Target: a density of 4.26 g/cm³ for MgGeN2 (Pna2_1), within 0.01 g/cm³, reached by adjusting the biaxial strain in the (100) plane. Each run is a PBE+D3 calculation in SIESTA 5.4.2. Calculations are possible at 0, +1, +2 and +3 % and at no other setting.

A first run at +3 % gives 4.10 g/cm³. So far the result is too low. It is known that stretching a crystal usually lowers its density. The next setting was therefore +2 %, which gave 4.16 g/cm³.

A linear estimate from the last two runs puts the target near +0.3 %. The closest setting available is 0 %, which gives 4.26 g/cm³. At 0 %, 4.26 g/cm³ is obtained, which meets the target of 4.26 g/cm³. This took three runs in all.